We look for the biaxial strain in the (010) plane that gives AlGaInN3 (Cm) a band gap of 1.166 eV, within 0.030 eV, using r2SCAN+rVV10 calculations in VASP. The structures themselves come from an earlier relaxation with PBE. The available runs cover -2.4, -1.2, 0, +1.2 and +2.4 % and nothing in between.

A first run at 0 % returns 1.526 eV.

The result lies above the target, and one run cannot tell whether to raise or lower the setting. A second run at +1.2 % probes this and gives 1.348 eV.

A straight line through the last two runs reaches the target at about +2.4 %. The nearest available setting is +2.4 %, which gives 1.162 eV.

This lies close enough to the target to end the search.